At which biaxial strain in the (001) plane does the strain normal to the plane of MgZn2O3 (Imm2) reach -1.9 %, within 0.3 %? I answered this with rigid-ion Morse calculations in LAMMPS 22 Jul 2025. Runs are possible at -1.6, -0.8, +0.8 and +1.6 % and at no other settings.

The first run, at -1.6 %, gives 2.5 %. The result so far is too high. Since a crystal that is stretched in a plane usually gets thinner across it, I moved to +0.8 %, which gives -1.4 %. That step went the right way but not far enough, so I went further, to +1.6 %. It gives -2.8 %. I stopped here without a setting that works. The neighbours +0.8 % and +1.6 % give results on either side of -1.9 %, and neither falls within the tolerance. +0.8 % comes closest with -1.4 %. Interpolating linearly between them gives about +1.09 %.